Here the aim is to adjust the thickness of a film with (111) faces until the density of states near the Fermi level of TiGa3 (Cu3Au type) comes within 0.1 states/eV per atom of 0.8 states/eV per atom. Each run is a calculation with PBEsol in the unnamed plane-wave code. Only the settings 4.5, 6.8, 9.1 and 11.4 Å are available for the calculations.

A first calculation is made at 6.8 Å. The result is 0.6 states/eV per atom. This is too low. Since a single run does not tell us in which direction to go, we make a second run at 4.5 Å, which gives 0.8 states/eV per atom. With this result the target is met within the tolerance. In total the search required two runs.